Target: a density of 5.974 g/cm³ for Ba2SrTi3O9 (P4/mmm), give or take 0.006 g/cm³. The setting to find is the strain along [100] under uniaxial stress. Calculations are done with PBEsol in VASP. The available settings are -4.5, -3, -1.5 and 0 %. There are no runs at any other setting.

At 0 %, the result is 5.850 g/cm³. Current value: too low. The physics says that stretching a crystal usually lowers its density, so the next setting is -1.5 %, and it yields 5.894 g/cm³.

A linear estimate from the last two runs gives about -4.2 %. The closest available setting is -4.5 %, and it gives 5.977 g/cm³. That meets the target of 5.974 g/cm³ within the tolerance, which ends the search.